Identification of a crystal with a target bulk modulus among crystals that contain aluminium

The aim was to find which of 11 crystals that contain aluminium has a bulk modulus of 51.3 GPa to within 7.0 GPa. Candidates were calculated one after another with MACE at the MACE-MPA-0+D3(BJ) level. Earlier calculations provide the mean nearest-neighbour distance for every candidate. These values are given below.

| candidate | mean nearest-neighbour distance (Å) |
|---|---|
| AlGa3In2Sb6 (Cm) | 2.6769 |
| MgAl4CdO8 (F-43m) | 1.9434 |
| AlGa5SbAs5 (P2) | 2.4713 |
| LaYAl2O6 (Imm2) | 1.9875 |
| Sc3AlGaN5 (I4mm) | 2.1332 |
| AlGa3In2N6 (Cm) | 1.9595 |
| AlIn3Bi4 (P3m1) | 2.8463 |
| Sc2AlInO6 (R3) | 1.9837 |
| AlInBi2 (F-43m) | 2.7967 |
| AlGaSeS (P3m1) | 2.3906 |
| Al3InO6 (R3) | 1.8974 |

Among crystals that contain aluminium, a larger mean nearest-neighbour distance has been found in earlier results to go mostly with a lower bulk modulus, and the selection was guided accordingly.

1. For AlGa3In2N6, the first candidate, the bulk modulus was calculated as 153.4 GPa.
2. As the value was too high, AlGa5SbAs5 was taken next because of its larger mean nearest-neighbour distance of 2.4713 Å. A value of 69.2 GPa was obtained.
3. Fitting a straight line to the last two results pointed to a mean nearest-neighbour distance of about 2.5801 Å. Next was AlGa3In2Sb6, with 2.6769 Å, the nearest available. Result: 51.9 GPa.

With this value, the crystal sought was found, and no further candidates were examined.